**Which of the crystals that contain platinum has the wanted longitudinal speed of sound?**

We look for a crystal among 11 crystals that contain platinum whose longitudinal speed of sound is 3.986 km/s, within 0.040 km/s. The longitudinal speed of sound is calculated with EAM, using LAMMPS, for one candidate after the other.

The following table shows the known mean atomic mass of each candidate.

```
candidate	structure	mean atomic mass (u)
Fe2NiPt	R3m	91.4
AlPtMo6	Pm-3	99.7
Pt5Mo	P-62m	178.6
Fe7NiPt8	Cmmm	125.6
Fe4Ni2PdPt	P4/mmm	80.3
CoNiPdPt	Pm	104.8
Co2PdPt	C2/m	104.8
Fe3Ni7PdPt	Pmmm	73.3
FeCo2Ni4Pt	P-4m2	75.4
CoNi6Pt	P4/mmm	75.8
CoNiPt2	I-4m2	126.9
```

Among crystals that contain platinum, earlier results suggest that the longitudinal speed of sound is mostly lower when the mean atomic mass is higher. The search makes use of this trend.

First, we calculate Fe4Ni2PdPt. The result is 4.434 km/s. That is too high. Moving to a higher mean atomic mass, we take CoNiPdPt, whose mean atomic mass is 104.8 u. Its result is 4.615 km/s. The result for CoNiPdPt moved away from the target, against the rule of thumb. So the mean atomic mass is not all that counts. The search goes on. Since the result is above the target, we look for a higher mean atomic mass. CoNiPt2, at 126.9 u, gives 4.316 km/s. Too high. The next choice is Pt5Mo, with a higher mean atomic mass of 178.6 u, and it yields 3.986 km/s. This result meets the tolerance, so this crystal is the one we wanted.